**A target formation energy for Nb2AsP (Cm) and the share of Nb replaced by Ta that yields it**

This search concerns Nb2AsP (Cm). We want its formation energy to come to -0.83 eV/atom, within 0.01 eV/atom, by choosing the share of Nb replaced by Ta. Each setting is calculated with PBEsol in VASP. Settings in between cannot be run. The allowed settings are 0, 25, 50, 75 and 100 %.

The first run is at 50 %. It gives -0.86 eV/atom. We are below the target. With one run, the trend is unknown. The next run is at 25 % and gives -0.89 eV/atom. A linear estimate from the last two runs points to about 75 %. We take the nearest setting, 75 %. The result is -0.83 eV/atom. The run at 75 % gives -0.83 eV/atom. That is close enough to -0.83 eV/atom. We needed three runs in total.

Here are all of these runs in one table. The first row is the earliest run.

| share replaced (%) | formation energy (eV/atom) |
|---|---|
| 50 | -0.86 |
| 25 | -0.89 |
| 75 | -0.83 |